The aim is to find which of 8 crystals of space group P3m1 that contain bromine has a minimum direct gap of 2.08 eV, within 0.07 eV. The minimum direct gap is calculated for one candidate at a time with rev-vdW-DF2 in VASP. For each candidate, the mean nearest-neighbour distance from earlier calculations is given below.

| candidate | mean nearest-neighbour distance (Å) |
|---|---|
| PbIBr | 3.13 |
| SnIBr | 3.08 |
| SrIBr | 3.14 |
| CdIBr | 2.89 |
| Ca3SnBr8 | 2.93 |
| GeIBr | 2.90 |
| CdPb2Br6 | 2.97 |
| BaIBr | 3.31 |

Earlier results for crystals of space group P3m1 that contain bromine show that those with a larger mean nearest-neighbour distance mostly have a larger minimum direct gap. This guides the choice of the next candidate.

For the first candidate, SrIBr, the minimum direct gap comes out as 3.87 eV.

The value exceeds the target, so the search moves to a smaller mean nearest-neighbour distance. CdIBr, at 2.89 Å, gives 2.01 eV.

The value falls inside the tolerance. This is the crystal the search was for.